**Candidates for a given minimum direct gap among crystals that contain arsenic**

It is to be found which of 10 crystals that contain arsenic reaches a minimum direct gap of 3.914 eV to within 0.070 eV. For this, PBE0 calculations in PySCF are run on one candidate at a time. The structures used here had been relaxed beforehand with PBEsol. The mean atomic mass of each candidate is already known and is listed below.

```
candidate   structure  mean atomic mass (u)
Al3SbAs2         P3m1                    59
CaZn2As2        P-3m1                    64
SrCaAsCl         Pmmm                    60
GaInAs2         P-4m2                    84
AlAs         wurtzite                    51
AlGa2InAs4       P3m1                    73
Al2SbAs           R3m                    63
Al3InAs2P2      P-4m2                    51
AlInAsP           R3m                    62
Li3As           Fm-3m                    24
```

Earlier results for crystals that contain arsenic show that those with a higher mean atomic mass mostly have a smaller minimum direct gap. This trend is used to guide the choice of candidates.

A first calculation was made for Al3SbAs2, giving 2.104 eV. Since the result was too low, Li3As was chosen next for its lower mean atomic mass of 24 u. A value of 3.928 eV was obtained. The result matches the target, 3.914 eV, and this crystal is accepted. The search is completed after two runs.